### Picking one of the crystals with the cubic Laves structure by its density

Among 12 crystals with the cubic Laves structure, which one comes to a density of 12.6 g/cm³, within 0.5 g/cm³? To find out, PBE calculations are run in the unnamed plane-wave code, one crystal at a time.

The mean atomic mass of each candidate is already known and is listed below.

```
candidate,mean atomic mass (u)
Sn2Pb,148
Au2Ge,156
Ca2Ta,87
CoW2,142
BeAs2,53
SrW2,152
Pt2Rh,164
TlO2,79
Ta2Au,186
Ag2Pt,137
AgBr2,89
Na2Nb,46
```

Among crystals with the cubic Laves structure, a higher mean atomic mass has mostly gone with a higher density in earlier results. The search uses this to pick candidates.

1. The first candidate is CoW2, with a density of 14.6 g/cm³.
2. Since the value lies above the target, we take Ag2Pt, whose mean atomic mass is lower at 137 u. Its result is 12.9 g/cm³.

So this crystal meets the target 12.6 g/cm³, and no further candidates need to be checked.